Formation energy of Si2N2O (Cmc2_1) as a function of share of Si replaced by Ge

For Si2N2O (Cmc2_1), the share of Si replaced by Ge is sought at which the formation energy equals -1.33 eV/atom to within 0.06 eV/atom. The runs are done with PBE in the unnamed code. The available settings are limited to 0, 25, 50, 75 and 100 %.

The run at 0 % comes first and gives -1.61 eV/atom. The starting setting lay at the limit of the range, and its value was below the target. All remaining candidates lay on one side of it. 50 % was tried next and gave -1.05 eV/atom. A linear estimate from the last two results puts the target near 25 %. The closest setting is 25 %, which gives -1.33 eV/atom. This meets the target of -1.33 eV/atom within the tolerance, and the search stops after three runs.